Search of crystals that contain caesium for a target band gap

Which of 8 crystals that contain caesium has a band gap of 0.35 eV within 0.05 eV? Candidates are calculated one at a time with RPBE in VASP 6.6.1. Structural relaxation was done separately, with r2SCAN, prior to these calculations. Known mean atomic mass for all candidates:

| candidate | structure | mean atomic mass (u) |
|---|---|---|
| CsCa4AsO3 | P-6m2 | 46 |
| CsNaSe | half-Heusler | 78 |
| CsRbSnI5Cl | Imm2 | 112 |
| CsK3Na4Se4 | P-43m | 55 |
| Cs3KNa4Se4 | P-43m | 70 |
| CsRbSnI5Br | Imm2 | 117 |
| CsRbSnI5F | Imm2 | 110 |
| CsKNa2Se2 | P-4m2 | 63 |

For crystals that contain caesium, earlier results show that those with a higher mean atomic mass mostly have a smaller band gap. The next candidate is chosen on this basis. Candidate 1: CsCa4AsO3. Result: 1.66 eV. The result is above the target, so the next candidate has a higher mean atomic mass: CsRbSnI5F, at 110 u. It gives 0.79 eV. The last value is too high. Moving to a higher mean atomic mass, the next candidate is CsRbSnI5Br, with 117 u. It gives 0.36 eV. This crystal meets the target of 0.35 eV within tolerance. The search ends after three runs.